A target c-axis lattice thermal conductivity at 300 K of 17.80 W/(m K), with a tolerance of 0.08 W/(m K), is set for LiZnN (half-Heusler). The required strain along [111] under uniaxial stress is located by calculations with PET-OMat-S+D3(BJ) in UPET. Calculations can be carried out at -1, -0.5, +0.5 and +1 % and at no other settings.

The initial calculation is performed at +1 % and yields 16.28 W/(m K). The first run was made at one end of the available settings, and its value was too low. Only settings on one side remain, so +0.5 % was run next. It gave 16.97 W/(m K). A straight line through the last two runs reaches the target at about -0.10 %. The nearest available setting, -0.5 %, gives 17.80 W/(m K). This is within the tolerance, and the search ends after three runs.